The question here is at which pressure the lattice parameter c of Li4HgGeO4 (C2/m) reaches 5.716 Å, within 0.020 Å, and we answer it with PBEsol calculations in VASP. We're limited here, because the only settings available for a run are 0, 3, 6 and 12 GPa.

We start at 0 GPa, which gives 5.895 Å. What we have so far is too high. Physics helps here: pressure usually shortens the lattice parameters. Following that, the next setting is 3 GPa, and it gives 5.792 Å. Following a straight line through the last two results lands us near 5.2 GPa. Running at the closest setting, 6 GPa, we get 5.709 Å. That result is within the tolerance, and the search ends.